For ZnO (wurtzite), the elastic constant C12 should reach 184 GPa, give or take 3 GPa. The setting varied is the pressure, and each run uses PBEsol in Quantum ESPRESSO. Runs are available only at the following settings: 0, 4, 8 and 12 GPa.

Starting at 8 GPa, the calculation gives 166 GPa. Since the result lies below the target and one run says nothing about the trend, a second run is made at 4 GPa. It yields 146 GPa.

A linear estimate from the last two runs points to about 11.6 GPa. The run is made at 12 GPa, the nearest available setting, and yields 185 GPa. That is within the tolerance, so the search ends here.

Here is the full list of runs, kept in the order in which they were made.

| pressure (GPa) | C12 (GPa) |
|---|---|
| 8 | 166 |
| 4 | 146 |
| 12 | 185 |